Which of 13 crystals that contain barium has a volume per atom of 18.68 Å³, within 0.80 Å³? To find out, we calculate the volume per atom of one candidate after another with r2SCAN in GPAW 26.7.0. Known values of the mean atomic mass for the candidates are collected in this table.

| candidate | structure | mean atomic mass (u) |
|---|---|---|
| Ba2TiPbO6 | Amm2 | 62.6 |
| BaBi | P-6m2 | 173.2 |
| Ba2NbAlO6 | P4/mmm | 49.1 |
| BaGaGeH | P3m1 | 70.2 |
| BaRu2 | P6/mmm | 113.2 |
| Ba3BiN | Pm-3m | 127.0 |
| BaAu5 | P6/mmm | 187.0 |
| BaSn2PbO6 | Amm2 | 67.8 |
| Ba3PtO4 | I4/mmm | 83.9 |
| BaTiS3 | P6_3/mmc | 56.3 |
| Ba2NF | R-3m | 76.9 |
| Ba2ScNbS6 | Fm-3m | 60.5 |
| Ba2ScNbO6 | P4/mmm | 50.9 |

Earlier results for crystals that contain barium show that those with a higher mean atomic mass mostly have a larger volume per atom. This guides the choice of the next candidate.

A first calculation, for Ba2TiPbO6, yields 14.63 Å³.

The result lies below the target. We therefore move to a higher mean atomic mass and calculate Ba3PtO4 (83.9 u), which yields 18.45 Å³.

This crystal therefore meets the requirement, which completes the search.